## Finding the biaxial strain in the (100) plane that gives SnSiO4 (C2/m) a chosen density

For SnSiO4 (C2/m), what biaxial strain in the (100) plane gives a density of 3.083 g/cm³ within 0.008 g/cm³? Calculations with PBEsol, done in the unnamed plane-wave code, will tell us. The available settings are -2, -1, 0, +1 and +2 %. Any answer therefore has to be one of these values.

The first run, at 0 %, gives 3.039 g/cm³. The result so far is too low. Since stretching a crystal usually lowers its density, the next setting should lie on the side that corrects this, so we ran -1 %, which gave 3.081 g/cm³. This meets the target within the tolerance, and the search stops here. All together, two runs were made.